## How we picked a crystal by its ionisation energy from films that contain indium

Among 13 films that contain indium, we looked for a crystal whose ionisation energy came to 5.208 eV, to within 0.050 eV, running PBE in GPAW for one candidate at a time. Here is the band gap for each candidate, as known from earlier calculations.

```
candidate        crystal structure    film  band gap (eV)
In2AsP(001)                  P2_13   3.7 Å          1.777
In2AsN(11-20)                 P3m1   7.9 Å          0.386
GaInBi2(11-20)                P3m1   4.7 Å          1.104
Y2ScInN4(100)                I-4m2   4.8 Å          1.016
ZnIn2Se4(101)                I-42m  10.5 Å          1.025
GaInAs2(11-20)                 R3m   6.3 Å          0.457
In2S3(0001)                   R-3c   6.0 Å          1.269
AlIn2As2P(010)                  Cm   8.4 Å          1.264
InAuTe2(11-20)                P3m1   6.9 Å          0.836
AlIn4SbP4(010)                  Cm   8.4 Å          1.264
In2CO(11-20)                  P3m1   3.7 Å          0.348
In5SbAs2P2(100)               Imm2   6.6 Å          0.591
InCuSe2(110)                 I-42d   6.2 Å          0.819
```

For films that contain indium, earlier results suggested that when the band gap was larger, the ionisation energy was mostly higher too. That steered the choice.

We picked In2CO(11-20) to start with, and it came out at 5.145 eV.

The value was too low. Next came GaInAs2(11-20), a crystal with a larger band gap (0.457 eV), and it gave 4.985 eV.

Against the rule, GaInAs2(11-20) ended up further from the target, a reminder that band gap was not everything. We carried on. To bring the value up, the next pick had a larger band gap. It was In5SbAs2P2(100), whose band gap was 0.591 eV, and the result was 4.980 eV.

For In5SbAs2P2(100) the value went the wrong way, which showed that band gap did not tell the whole story. The search continued. Since the result was below the target, we moved to a larger band gap and took InCuSe2(110) (0.819 eV), which gave 5.169 eV.

This was the crystal we wanted, so we stopped there.